At which biaxial strain in the (010) plane does the mean nearest-neighbour distance of W3MoTe4Se4 (Pmm2) reach 2.5898 Å, within 0.0010 Å? Calculations with PBE+D3(BJ) in VASP answer this. We are restricted to the settings -1.5, 0, +1.5 and +3 %, since these are the only ones for which calculations can be run.

We begin at 0 % and obtain 2.5963 Å. It helps here to recall that stretching a crystal usually moves its atoms apart. The value obtained so far is too high, so the next run uses −1.5 %, on the side this indicates, and yields 2.5891 Å. The run at −1.5 %, giving 2.5891 Å, meets the target of 2.5898 Å. In all, two runs were needed. Between the runs, interpolation puts the point where the value is exactly 2.5898 Å at about −1.35 %.